### Which of the point defects in crystals that contain aluminium has the required maximum gap near the Fermi level

Exercise: which of 16 point defects in crystals that contain aluminium has a maximum gap near the Fermi level of 1.00 eV, within 0.10 eV? The maximum gap near the Fermi level is calculated one candidate at a time with r2SCAN in the unnamed code. Values of distance to the site's neighbours for the candidates, known from earlier calculations, are given in the table.

\begin{tabular}{lrrr}
\hline
candidate & crystal structure & defect & mean distance to neighbours (Å) \\
\hline
AlBiO3 & R3c & Ge-doped, cell of 40 atoms & 1.903 \\
Al3Ga4As7 & R3m & Sn-doped, cell of 42 atoms & 2.662 \\
AlIn3P4 & P-43m & Ge-doped, cell of 32 atoms & 2.454 \\
Al3Ga4As5P2 & R3m & In-doped, cell of 42 atoms & 2.586 \\
Al4GaAs5 & Cm & Cd-doped, cell of 50 atoms & 2.600 \\
AlAgSnTe4 & I-4 & Hg-doped, cell of 35 atoms & 2.839 \\
InAlN2 & Cm & C-doped, cell of 32 atoms & 2.081 \\
AlGa3O6 & R3 & 8.33\% Ge & 2.055 \\
Al2O3 & Pbcn & Zr-doped, cell of 40 atoms & 2.181 \\
YScAlInO6 & R3 & Sn-doped, cell of 40 atoms & 2.060 \\
Al3In4Sb7 & Cm & Bi-doped, cell of 42 atoms & 2.868 \\
AlGa2In3N6 & Cm & Pb-doped, cell of 36 atoms & 2.199 \\
Al4Ga3AsP6 & R3m & Ge-doped, cell of 42 atoms & 2.405 \\
Li2AlGaO4 & C222\_1 & Ag-doped, cell of 32 atoms & 2.301 \\
Al2GaB2N5 & R3m & Cd-doped, cell of 40 atoms & 2.071 \\
BaLaAlS4 & P2\_1/m & Si-doped, cell of 28 atoms & 2.122 \\
\hline
\end{tabular}

For point defects in crystals that contain aluminium, earlier results indicate that the maximum gap near the Fermi level is mostly smaller where the distance to the site's neighbours is larger. The choice of candidates follows this trend.

We begin with Si-doped BaLaAlS4 and obtain 2.20 eV. This result is too high. A crystal with a larger distance to the site's neighbours is tried next. That is Ge-doped Al4Ga3AsP6, with a distance to the site's neighbours of 2.405 Å. It gives 1.05 eV. This crystal is the one sought, and the search ends.